Search among crystals of space group P3m1 for a set band gap

The search covers 14 crystals of space group P3m1, and ends when a candidate with a band gap of 1.9 eV, within 0.1 eV, is found. Each r2SCANh calculation is done in VASP. These calculations start from structures that had already been relaxed with PBEsol.

The mean atomic mass of each candidate is already known and is listed below.

| candidate | mean atomic mass (u) |
|---|---|
| Mg2Hg2SeS3 | 78 |
| GaInN2 | 53 |
| GaInAs2 | 84 |
| YScGaN3 | 41 |
| YAl2N3 | 31 |
| GaInP2 | 62 |
| MgCd2Se3 | 81 |
| Ga3SbAs2 | 80 |
| GaInSbP | 84 |
| GaInSb2 | 107 |
| Ga3AlN4 | 37 |
| BeCd2Se3 | 78 |
| MgZnPI | 62 |
| MgZnAsI | 73 |

For crystals of space group P3m1, previous results suggest that the band gap is mostly smaller when the mean atomic mass is higher, and the candidates are chosen with this in mind.

1. The first candidate is GaInSb2, with a band gap of 0.2 eV.
2. The value is below the target. The next candidate has a lower mean atomic mass: MgZnAsI, at 73 u, which gives 1.4 eV.
3. As the result is too low, the search moves to a lower mean atomic mass, choosing GaInP2 (62 u). This gives 1.6 eV.
4. The last two results, joined by a straight line, reach the target at a mean atomic mass of approximately 46 u. The next candidate is therefore YScGaN3 (41 u), giving 1.8 eV.

This is the crystal being sought, so the search ends here.